Here we search for the biaxial strain in the (001) plane that brings the strain normal to the plane of YHg (CsCl type) to 2.92 % within 0.30 %, using PBEsol in VASP. Keep in mind that runs are possible only at -2, -1, +1 and +2 %.

At +1 %, the starting point, the result is -1.23 %.

At this point the value is too low. Recall that a crystal that is stretched in a plane usually gets thinner across it. Following this, we move to -2 %, which gives 2.78 %. With this, we are within the tolerance of the target, and no further runs are needed.